Here's the question. We have 11 films with (100) faces that contain silicon. Which one has a work function of 4.9 eV, within 0.1 eV? We calculate the work function with PBEsol in VASP, one candidate at a time. Earlier calculations gave the mean nearest-neighbour distance for every candidate. The table lists them.

<table>
<tr><th>candidate</th><th>crystal structure</th><th>film</th><th>mean nearest-neighbour distance (Å)</th></tr>
<tr><td>HfTiSiC(100)</td><td>Pmn2_1</td><td>9.1 Å</td><td>2.010</td></tr>
<tr><td>TiMoSi2(100)</td><td>Pmn2_1</td><td>7.9 Å</td><td>2.431</td></tr>
<tr><td>Ni7RuSi4(100)</td><td>C2/m</td><td>15.2 Å</td><td>2.303</td></tr>
<tr><td>TiSi(100)</td><td>–</td><td>13 Å, Si at the surface</td><td>2.448</td></tr>
<tr><td>VWSi4(100)</td><td>Cmmm</td><td>11.2 Å</td><td>2.525</td></tr>
<tr><td>NbWSi4(100)</td><td>–</td><td>8 Å, Si at the surface</td><td>2.549</td></tr>
<tr><td>SrSi2(100)</td><td>I4_1/amd</td><td>8.8 Å</td><td>2.583</td></tr>
<tr><td>Mo3Si3S2O10(100)</td><td>–</td><td>10 Å, S at the surface</td><td>1.863</td></tr>
<tr><td>NiSi(100)</td><td>–</td><td>10 Å, Si at the surface</td><td>2.264</td></tr>
<tr><td>PdIrSi2(100)</td><td>Pmn2_1</td><td>5.2 Å</td><td>2.353</td></tr>
<tr><td>TiSiGe(100)</td><td>C2/m</td><td>6.9 Å</td><td>2.552</td></tr>
</table>

For films with (100) faces that contain silicon, a larger mean nearest-neighbour distance mostly goes with a smaller work function. That is what earlier results show. So it guides our choice. Let's begin with TiSiGe(100). We get 4.3 eV. Too low. So next we want a smaller mean nearest-neighbour distance. That's PdIrSi2(100), at 2.353 Å. It gives 4.9 eV. This crystal fits. The search ends here.